This page records a search for the pressure at which the lattice parameter c of MgZn4O5 (I-4m2) comes to 22.484 Å, with a tolerance of 0.030 Å. All runs use r2SCAN in VASP. The runs are restricted to 0, 2.5, 5 and 7.5 GPa. No other settings can be used.

Starting at 0 GPa, the result is 22.742 Å. The current value is too high. It is known that pressure usually shortens the lattice parameters, so 5 GPa is the sensible next step. The run at 5 GPa gives 22.418 Å. Since the results at 0 GPa and 5 GPa bracket the target, we try 2.5 GPa, which lies between them, and get 22.579 Å. No setting meets the tolerance. The target of 22.484 Å lies between the results for 2.5 GPa and 5 GPa, which are neighbours among the available settings, but neither is close enough. The nearer of the two is 5 GPa, at 22.418 Å. A straight line between the two results reaches the target at about 4.0 GPa.